At which strain along [1-100] under uniaxial stress does the transverse strain of LiNbS3 (R-3) reach -0.22 %, within 0.04 %? Calculations with PBEsol in VASP 6.6.1 answer this. The available settings are limited to -1.5, -0.75, +0.75 and +1.5 %.

Starting at -0.75 % gives 0.21 %.

The current value is too high. It is known that a crystal that is stretched in one direction usually shrinks across it. The next setting is therefore +1.5 %, giving -0.40 %.

The last two runs, joined by a straight line, put the target at about +0.84 %. The run at +0.75 %, nearest available, gives -0.20 %.

This is within the tolerance. The search is complete after three runs.